This section asks what share of Pd replaced by Ru brings the volume per atom of Pd (fcc) to 13.343 Å³. A tolerance of 0.060 Å³ applies, and the calculations use PBEsol in VASP 6.6.1. The accessible settings are limited to 0, 25, 50, 75 and 100 %.

The first setting tried is 75 %. It gives 13.582 Å³. The target lies below this value. A second run at 50 % is needed to see which way the value moves. It returns 13.891 Å³.

Fitting a straight line through the last two runs suggests about 94 %. At 100 %, the nearest available setting, the value is 13.377 Å³. This lies within the tolerance of the target, and the search ends.